Goal: find the biaxial strain in the (001) plane that brings the volume per atom of Ba3GeO5 (I4/mcm) to 18.23 Å³, give or take 0.01 Å³. Method: PET-OMat-S, code: UPET 0.3.1. The setup allows runs at 0, +0.5, +1 and +1.5 % and at nothing in between.

Our first setting is 0 %. It gives 18.05 Å³. The value so far is too low. Since stretching a crystal usually gives it more volume, the next setting to try is +0.5 %, which gives 18.14 Å³.

The linear estimate from the two latest results is about +1.00 %. At +1 %, the nearest available setting, the result is 18.23 Å³. That is close enough to 18.23 Å³ to count, so the search ends after three runs.